**Biaxial strain in the (010) plane needed for a chosen density in Zr3HfN4 (Cmmm)**

The aim here is to find the biaxial strain in the (010) plane at which Zr3HfN4 (Cmmm) has a density of 8.560 g/cm³, give or take 0.020 g/cm³. Each run uses PBE in VASP 6.6.1. Runs can be done only at -1.6, -0.8, 0, +0.8 and +1.6 %, and at no other settings.

We start at −1.6 %, which gives 9.005 g/cm³.

The value so far is too high. Since stretching a crystal usually lowers its density, the next run uses 0 %, which gives 8.773 g/cm³.

The last two runs, joined by a straight line, suggest about +1.47 %. At +1.6 %, the nearest setting on offer, the result is 8.551 g/cm³.

Close enough to 8.560 g/cm³, so no further runs are needed.

Below is a summary of all runs, in the same order in which they were carried out.

```json
[
  {"strain (%)": -1.6, "density (g/cm³)": 9.005},
  {"strain (%)": 0, "density (g/cm³)": 8.773},
  {"strain (%)": 1.6, "density (g/cm³)": 8.551}
]
```